At what biaxial strain in the (0001) plane does the density of WN (P6_3mc) come to 16.26 g/cm³, within a tolerance of 0.03 g/cm³? Calculations with PBEsol in VASP are used to find out. For this question the available runs cover -0.8, 0, +0.8 and +1.6 % only.

The opening run is made at 0 % and comes out at 16.42 g/cm³.

So far the result is too high. It is known that stretching a crystal usually lowers its density, so +0.8 % is the natural next step, and it gives 16.26 g/cm³. This result lies within the tolerance, and the search ends.